Problem: at which biaxial strain in the (100) plane does the volume per atom of ZrGeO4 (I4_1/a) reach 10.285 Å³, to within 0.020 Å³? We answer this with HSE06 calculations in the unnamed code. Keep in mind that calculations are available only at -1.6, -0.8, 0, +0.8 and +1.6 %, so the answer has to be one of these settings.

We start at +0.8 % and obtain 10.497 Å³. So far the result is too high. Recall that stretching a crystal usually gives it more volume. Following that, we try 0 % next and obtain 10.394 Å³. A linear estimate from the last two points puts the target near -0.85 %. We take the closest setting, -0.8 %, and obtain 10.292 Å³. This is within the tolerance, so the search stops here.